At what strain along [001] under uniaxial stress does the uniaxial stress of CoNi3Si8 (Cmmm) reach −0.40 GPa, to within 0.06 GPa? We answer this with CHGNet 0.3.0 calculations in the chgnet package. Since calculations could be done at -2, -1, +1 and +2 % only, the question must be answered among these values.

We begin at −2 % and obtain −0.90 GPa.

Because more stretching needs more tensile stress and the current value is too low, the search moves to −1 %. The result there is −0.36 GPa. Since this is within the tolerance of the target value, the search is complete after two runs.